Finding the biaxial strain in the (0001) plane that gives Ir (hcp) a target density of states near the Fermi level

The question addressed here is what biaxial strain in the (0001) plane gives Ir (hcp) a density of states near the Fermi level of 1.25 states/eV per atom, to within 0.01 states/eV per atom. Each step is a calculation with AM05+SOC, carried out in Elk. Geometry relaxation was done separately with r2SCAN, and the resulting structures were used as they stood. The available settings are limited to -2, -1, 0, +1 and +2 %.

At +2 %, the starting point, the result is 1.28 states/eV per atom.
The first run used a setting at one end of the available range, and its value was too high. Only settings on one side therefore remain, and the next is +1 %, which gives 1.23 states/eV per atom.
The search ends without a match. The target of 1.25 states/eV per atom lies between the results for +1 % and +2 %, which are neighbours among the available settings, yet both are outside the tolerance. +1 % comes closest with 1.23 states/eV per atom. Interpolating linearly gives roughly +1.4 %.